Finding the thickness of a hydrogen-capped film with (110) faces that gives SiC (zinc blende) a chosen band gap

Our goal: tune the thickness of a hydrogen-capped film with (110) faces until the band gap of SiC (zinc blende) comes to 2.75 eV, to within 0.04 eV. Each run is an HSE06@PBE calculation done in GPAW 26.7.0. The geometry of each crystal comes from an earlier relaxation with PBE. Keep in mind that runs are possible only at 6.2, 9.3, 12.4 and 15.5 Å, and at no other setting.

Starting at 6.2 Å, we get 3.45 eV.

Since the first run sat at one end of the range and its value was already too high, there is only one direction left to go. So we move to 9.3 Å, which gives 2.99 eV.

The direction was right, the step was too small. So we continue to 15.5 Å and get 2.61 eV.

The target lies between the results at 9.3 Å and 15.5 Å, so we try 12.4 Å, which sits between them. It gives 2.75 eV.

This result is close enough to the target of 2.75 eV, which ends the search.